Here we search 12 crystals that contain aluminium for a transverse speed of sound of 2.31 km/s, allowing 0.09 km/s either way. Every calculation is a PBEsol run in the unnamed plane-wave code, made for one candidate before moving on.

The known mean atomic masses of the candidates are these.

| candidate | structure | mean atomic mass (u) |
|---|---|---|
| LiAl3 | Cu3Au type | 21.97 |
| Al5Mo | R32 | 38.48 |
| AlGa2In3P6 | P31m | 58.06 |
| AlGa3InN5 | R3m | 42.10 |
| AlB2N3 | Cmc2_1 | 15.10 |
| Zn2AlAgSO3 | Cm | 43.21 |
| AlNiCu | P3m1 | 49.74 |
| Zn2AlAgSeS3 | Cm | 55.10 |
| Ti2Al2Cu2PdPt | P-4m2 | 72.29 |
| Al2W3Mo3 | R32 | 111.67 |
| Al3NiAg2 | P4/mmm | 59.23 |
| AlGaAu | half-Heusler | 97.89 |

Previous results for crystals that contain aluminium suggest that a higher mean atomic mass generally accompanies a lower transverse speed of sound. The choice of candidate is guided by this.

We begin with AlGa2In3P6, and its transverse speed of sound is found to be 3.01 km/s. To bring the value down, we move to Ti2Al2Cu2PdPt, whose mean atomic mass of 72.29 u is higher. Its result is 2.31 km/s. This crystal is therefore the one we wanted, found after two runs.